Target: a static permittivity of 8.5 for NaBr (rock salt), within 0.1, set by biaxial strain in the (001) plane. Runs use PBE in Quantum ESPRESSO 7.5. Settings other than -1.2, 0, +1.2 and +2.4 % are not available.

The search begins at 0 %, giving 7.2. The value is too low. With only one run, the direction is unknown, so -1.2 % is tried next and gives 7.0.

The last step moved away from the target, so +2.4 %, on the other side, comes next: 8.6. The result is within the tolerance, so the search stops here, after three runs. Between the runs, interpolation gives 8.5 at about +2.23 %.

The runs above are tabulated in the order made.

```
strain (%)  static relative permittivity
0                                    7.2
-1.2                                 7.0
2.4                                  8.6
```